**A search among crystals that contain sulfur for a prescribed transverse speed of sound**

Among 12 crystals that contain sulfur, one with a transverse speed of sound within 0.050 km/s of 2.088 km/s is sought. Calculations are performed with PBEsol in VASP for a single candidate at a time. Known values of the mean atomic mass are listed for each candidate in the table below.

```
candidate   structure  mean atomic mass (u)
B2CS            I-42d                 16.42
ZnIn2Se3S          Cm                 80.57
BaTiS3           P4mm                 56.28
MgPb2SeS2       P-3m1                 96.97
Zn2AlCuS4       I-42m                 43.69
La2S3           P-3m1                 74.80
MgZn5S6          Pmm2                 45.30
Zn5TeSe2S2       Imm2                 67.66
GePbSeS           R3m                 97.72
GeSnS4            I-4                 53.26
Hg6Te3Se2S       P3m1                148.03
CeS         rock salt                 86.09
```

For crystals that contain sulfur, earlier results indicate that the transverse speed of sound is mostly lower where the mean atomic mass is higher. This trend is used to choose the next candidate.

The search begins with Hg6Te3Se2S, which gives 1.327 km/s.

Since the result is too low, the search moves to a lower mean atomic mass. The candidate GePbSeS, whose mean atomic mass is 97.72 u, gives 1.856 km/s.

Drawing a straight line through the two most recent results, one expects the target at a mean atomic mass of roughly 75.66 u. Among those left, La2S3 (74.80 u) is nearest, and its result is 2.115 km/s.

The search among the crystals is therefore complete, with this crystal meeting the target of 2.088 km/s.